We look among 14 crystals of space group P-43m for one whose elastic constant C11 equals 78.0 GPa to within 9.0 GPa. Each candidate in turn receives a PET-OMat-S calculation in UPET 0.3.1. The starting point is the formation energy of each candidate, which earlier calculations supply as follows.

| candidate | formation energy (eV/atom) |
|---|---|
| Zn4TeSe3 | −0.6358 |
| Hg4TeSe3 | −0.1803 |
| Rb4MoS4 | −0.8798 |
| W3SiC4 | 0.4720 |
| GaIn3Bi4 | 0.0404 |
| Cd4TeSe3 | −0.5748 |
| Al4As3P | −0.5128 |
| ZnBe3Se4 | −0.7567 |
| Ga3AlN4 | −0.7464 |
| Li3NbS4 | −1.1534 |
| Li3CrS4 | −0.9471 |
| Ti3SiC4 | −0.0800 |
| Na2Cd3Te4 | −0.5829 |
| Na3CaYSe4 | −1.2878 |

Within crystals of space group P-43m, a crystal with a higher formation energy mostly also has a higher elastic constant C11, according to earlier results. The choice of the next candidate rests on this. The first candidate is W3SiC4, and its elastic constant C11 comes out as 282.8 GPa. Since the result exceeds the target, the next candidate has a lower formation energy. We take Zn4TeSe3 (−0.6358 eV/atom) and find 73.2 GPa. With this crystal the search reaches its goal. It takes two runs in all.